Among 10 crystals of space group Pmn2_1, one with a density of 5.9 g/cm³, within 0.2 g/cm³, is sought. Calculations use LDA in GPAW, for one candidate at a time. For all candidates, the mean atomic mass is known in advance. It is given below.

| candidate | mean atomic mass (u) |
|---|---|
| NiPtSiGe | 88.6 |
| Si3Ge | 39.2 |
| Ga2AsP | 61.3 |
| Cu3AsS4 | 49.2 |
| SiGe2 | 57.8 |
| Cd2SeS | 84.0 |
| GaAlAs2 | 61.6 |
| In2SeS | 85.2 |
| CoIrSiGe | 88.0 |
| NiPdSi2 | 55.3 |

Earlier work on crystals of space group Pmn2_1 shows a trend. A higher mean atomic mass mostly comes with a higher density. The next candidate is chosen with this in mind.

For SiGe2, the first candidate, the density is 4.5 g/cm³. Since the result is too low, GaAlAs2 comes next. Its mean atomic mass of 61.6 u is higher. The calculation gives 4.6 g/cm³. The value falls short of the target. A higher mean atomic mass is called for. Cd2SeS has 84.0 u and gives 5.5 g/cm³. This lies below the target. We therefore try CoIrSiGe, whose mean atomic mass is higher, at 88.0 u. Its result is 11.0 g/cm³. The last two results suggest, on a straight line, a mean atomic mass of about 84.3 u. So In2SeS comes next, with 85.2 u. It gives 6.0 g/cm³. This meets the target of 5.9 g/cm³, so the search ends here.